The biaxial strain in the (100) plane that gives ZrHfN (Cmmm) a chosen volume per atom

The task is to find a biaxial strain in the (100) plane for ZrHfN (Cmmm). At that biaxial strain in the (100) plane, the volume per atom should be 15.58 Å³, within 0.02 Å³. Calculations with MACE-MPA-0 in MACE answer this. The settings at which a calculation may be performed are restricted to -2.4, -1.6, -0.8 and 0 %.

The search begins at 0 %. There the value is 15.90 Å³. So far the result was too high. It is known that stretching a crystal usually gives it more volume. That pointed to -1.6 % as the next setting. The run gave 15.57 Å³. The value is close enough to the target. No further runs are needed. For exactly 15.58 Å³, interpolation between the runs gives about -1.552 %.